Our question is at what share of In replaced by Al the volume per atom of GaIn3N4 (Pm) reaches 11.3 Å³, allowing a tolerance of 0.2 Å³. To answer it, we run calculations with PBEsol in VASP. Only 0, 33.3, 50, 83.3 and 100 % are available as settings for the runs, and any answer must be chosen from among them.

Our first calculation, at 50 %, yields 12.5 Å³.

The value is above the target. Since one run does not show the direction, we try 33.3 % next and get 13.1 Å³.

A linear estimate from the last two runs points to roughly 83 %. The nearest setting we can use is 83.3 %, which gives 11.3 Å³.

The result lies within the tolerance, which means the search is finished. Reaching 11.3 Å³ took three runs.

It helps to see the runs side by side, so the table that follows collects them in the order we ran them.

```
share replaced (%)  volume per atom (Å³)
50                                  12.5
33.3                                13.1
83.3                                11.3
```